# Locating a desired band gap among crystals that contain lithium

Using rSCAN in VASP, the band gap was computed candidate by candidate to find, among 10 crystals that contain lithium, one at 2.478 eV within 0.100 eV. The following table lists the candidates together with their volume per atom, taken from earlier calculations.

| candidate | structure | volume per atom (Å³) |
|---|---|---|
| LiInTe2 | I-42d | 33.401 |
| Li2AlFeO4 | Pmn2_1 | 10.398 |
| LiTa2AgO6 | R3 | 11.534 |
| Li2GaPd | F-43m | 13.825 |
| LiInO | P4/mmm | 13.270 |
| Li2NbVO6 | Fm-3m | 11.236 |
| LiIn2Ir | Heusler | 17.041 |
| BaLiBi | P-6m2 | 34.084 |
| Li2GaIr | F-43m | 13.129 |
| LiBF4 | P-43m | 9.433 |

Among crystals that contain lithium, a larger volume per atom had mostly gone with a smaller band gap in earlier results, and this was used to select the next candidate. The first candidate was Li2GaIr, with a calculated band gap of 0.000 eV. Since the value fell short of the target, the next candidate was chosen with a smaller volume per atom. The calculation for Li2AlFeO4 (10.398 Å³) yielded 2.507 eV. The search among crystals ended here, as this candidate matched the target within the tolerance.